I ran PBE in VASP to find the pressure at which TiNb4C2N3 (R-3m) reaches a density of 7.476 g/cm³. The tolerance was 0.009 g/cm³. The runs are limited to 0, 2.5, 5 and 7.5 GPa.

At 7.5 GPa, the first result is 7.665 g/cm³. The current value is too high. The relevant fact here is that pressure raises the density. Following it, the next setting is 5 GPa. That run gives 7.606 g/cm³. From the last two runs, a linear estimate gives about −0.5 GPa. The closest available choice is 0 GPa. The result there is 7.480 g/cm³. That is close enough to the target of 7.476 g/cm³, and I stopped there.

This table gives each run in the order I made it.

| pressure (GPa) | density (g/cm³) |
|---|---|
| 7.5 | 7.665 |
| 5 | 7.606 |
| 0 | 7.480 |